# Locating a required ionisation energy among films with (100) faces

Find, among 13 films with (100) faces, one with an ionisation energy of 4.53 eV within 0.10 eV. Each candidate is calculated in turn with PBE in CP2K. The structures had been relaxed beforehand with a different method, PBEsol. From earlier calculations, the candidates have the following values of band gap.

| candidate | crystal structure | film | band gap (eV) |
|---|---|---|---|
| AlGa4Bi5(100) | Imm2 | 9.0 Å | 0.19 |
| Al2O3(100) | C2/m | 17.2 Å | 4.38 |
| ScTaO4(100) | Cmmm | 10.0 Å | 0.22 |
| Sc2GeTe2Se2(100) | Imm2 | 8.4 Å | 0.49 |
| Cs2NbCuSe4(100) | Fddd | 5.7 Å | 0.25 |
| SiGeN2O(100) | P2_1 | 19.2 Å | 3.10 |
| RbAuO2(100) | Cmcm | 11.8 Å | 0.94 |
| LaYV2O8(100) | I-4m2 | 3.6 Å | 3.31 |
| Pb5TeSe4(100) | C2/m | 12.6 Å | 0.69 |
| Ca4SbAsO(100) | I4mm | 9.1 Å | 0.38 |
| AlGa2In2As5(100) | Imm2 | 8.2 Å | 0.96 |
| ZrSiO4(100) | I4_1/amd | 9.9 Å | 4.28 |
| SiGe2Sn(100) | Pmn2_1 | 6.2 Å, H-capped | 1.37 |

Earlier results for films with (100) faces show band gap and ionisation energy mostly rising together: a larger band gap, a higher ionisation energy. The next candidate is chosen accordingly.

1. Candidate 1 is AlGa4Bi5(100), which gives 4.04 eV.
2. Too low, so the next pick has a larger band gap: Pb5TeSe4(100), 0.69 eV, giving 4.51 eV.

This is the one looked for. It agrees with 4.53 eV within the tolerance.